This search uses PBEsol in GPAW to find the share of Se replaced by S at which ZrHfSnSe6 (single layer) reaches a lattice parameter a of 3.7293 Å within 0.0070 Å. The calculations can only be run at the following settings: 0, 16.7, 66.7, 83.3 and 100 %.

We begin at 100 % and obtain 3.6168 Å. With the starting setting at one extreme and its result too low, the remaining options all lay in one direction. Following that direction, 83.3 % was run next and gave 3.6347 Å.

The last step went the right way, but not far enough, so we go further, to 66.7 %. This gives 3.6593 Å. A straight line through the last two runs reaches the target at about 19 %. The nearest available setting is 16.7 %, which gives 3.7281 Å. The value is within the tolerance, which completes the search after four runs.